Using PBEsol in VASP, I looked for the pressure that brings the maximum zone-centre phonon frequency without LO shift of FeNi (P4/mmm) to 311.3 cm⁻¹, to within 1.0 cm⁻¹. Keep in mind that we can run it at 0, 2, 4 and 8 GPa, and at no other setting.

At 0 GPa, the first calculation gave 300.3 cm⁻¹.

The first run was at one end of the available settings, and its result came out too low. That leaves only the settings on one side, so the next run used 4 GPa, which gives 311.0 cm⁻¹.

This result is close enough to 311.3 cm⁻¹, so no further runs are needed. The search took two runs in total.